Calculations with PET-OMAD-S in UPET, one candidate at a time, look for a Debye temperature of 448.4 K within 10.0 K among 11 crystals that contain cobalt.

From previous calculations, the candidates have the following volumes per atom:

\begin{tabular}{lr}
\hline
candidate & volume per atom (Å³) \\
\hline
Al3CoRh2 (P-3m1) & 12.539 \\
NaLi2Co3O6 (C2/m) & 8.449 \\
TaCo2Ir (P4/mmm) & 12.677 \\
CoSbS (P2\_13) & 15.918 \\
ZrCo2Si2 (I4/mmm) & 13.142 \\
CoSb3 (Im-3) & 22.700 \\
CoSi (P2\_13) & 10.537 \\
NbCoSb (half-Heusler) & 17.140 \\
YCo2Si2 (I4/mmm) & 14.191 \\
Al4Co3Ru (Im-3m) & 11.778 \\
Co2RuSi3 (P4/mmm) & 11.060 \\
\hline
\end{tabular}

Earlier results for crystals that contain cobalt show that a larger volume per atom mostly goes with a lower Debye temperature. This guides the choice of candidates. Candidate 1 is Co2RuSi3, with a Debye temperature of 514.2 K. The result is too high, which points to a larger volume per atom. The next candidate is therefore TaCo2Ir, with a volume per atom of 12.677 Å³, and it gives 447.0 K. This crystal is the one looked for, and the search ends here.